## Biaxial strain in the (0001) plane and the band gap of SiC3 (R3m): locating a target value

We want the band gap of SiC3 (R3m) to be 2.22 eV, within 0.02 eV. The question is which biaxial strain in the (0001) plane gives this. Calculations with GFN1-xTB in tblite 0.8.0 answer it. The runs can be done at -0.75, 0, +0.75 and +1.5 %. No other settings are possible.

We start at +1.5 %. The result is 2.35 eV. Step 2. The value from the first run is too high. That run used an end setting, so all remaining settings lie on one side of it. We take +0.75 % next. The result is 2.23 eV. That is within the tolerance, and no further run is needed.